### Matching a desired minimum direct gap within crystals of space group Pm

Calculations with PBEsol in GPAW 26.7.0 were performed for one candidate at a time, in order to identify among 11 crystals of space group Pm one whose minimum direct gap is 2.01 eV, within 0.07 eV. The crystal structures had previously been relaxed with PBE.

For all candidates, the mean atomic mass is known in advance, as listed below.

| candidate | mean atomic mass (u) |
|---|---|
| Ge2SnN4 | 45.71 |
| LuYAl2O6 | 41.38 |
| GaTlTeS | 108.44 |
| Sc2Sb2Te5Se | 105.04 |
| Mg2Zn2SeS3 | 44.32 |
| Ti3Si3N8 | 24.28 |
| Ta3VO10 | 53.84 |
| Si2PbN4 | 45.63 |
| ScAl2BN4 | 20.72 |
| TaNbO5 | 50.55 |
| CaZn3O4 | 37.53 |

Earlier results for crystals of space group Pm show that those with a higher mean atomic mass mostly have a smaller minimum direct gap. This relation was used to guide the choice of candidates. The calculation for GaTlTeS, taken first, gave 0.40 eV. Too low a result led to the choice of a crystal with a lower mean atomic mass, namely Ta3VO10 (53.84 u), which yielded 1.52 eV. A straight line through the last two results indicates a mean atomic mass near 29.95 u. Among those left, Ti3Si3N8 (24.28 u) is nearest and gave 1.99 eV. The calculation for Ti3Si3N8 gave 1.99 eV, which satisfies the target of 2.01 eV, after three runs in total.